A target Young's modulus among crystals of space group Fmmm

Which of 13 crystals of space group Fmmm reaches a Young's modulus of 234 GPa, within 10 GPa? We answer by computing candidates in turn with MACE-MPA-0 in MACE.

For each candidate, the volume per atom is known from previous calculations. These values are shown below.

\begin{tabular}{lr}
\hline
candidate & volume per atom (Å³) \\
\hline
Al2Co3Ag3 & 14.29 \\
Y2Sc4AlInN8 & 12.15 \\
FeCo7Ni8 & 11.02 \\
Cs3Rb3Br2O2 & 37.08 \\
Al2Co3Cu3 & 11.67 \\
FeNi8Pt7 & 13.21 \\
Cr2Pd3Pt3 & 15.08 \\
HfCoW & 15.74 \\
ZrSi4GeSn2O16 & 10.11 \\
Ta2Al9W & 14.96 \\
Pd2SeO & 16.82 \\
Nb2Re & 16.96 \\
Al2Co3Au3 & 14.30 \\
\hline
\end{tabular}

Among crystals of space group Fmmm, those with a larger volume per atom mostly have a lower Young's modulus, according to earlier results. The search uses this trend.

We compute Cs3Rb3Br2O2 first and obtain 27 GPa. The value lies below the target, so we move to a smaller volume per atom. Nb2Re has 16.96 Å³ and gives 222 GPa. A linear estimate from the last two results suggests a volume per atom near 15.72 Å³. The closest remaining candidate is HfCoW, with 15.74 Å³. Its result is 121 GPa. HfCoW does not follow the trend. Its result moves away from the target, so the volume per atom is not the sole guide. The search goes on. Since the value is below the target, we try ZrSi4GeSn2O16, with a smaller volume per atom of 10.11 Å³. This gives 292 GPa. Fitting a straight line to the last two results gives a volume per atom of about 12.02 Å³. Of the candidates left, Y2Sc4AlInN8 lies closest with 12.15 Å³. The calculation returns 293 GPa. Y2Sc4AlInN8 departs from the expected trend. Its result lies further from the target. Other factors besides the volume per atom must matter. Since the value is above the target, we try Cr2Pd3Pt3, with a larger volume per atom of 15.08 Å³. This gives 236 GPa. With this result inside the tolerance, the search identifies this crystal and stops.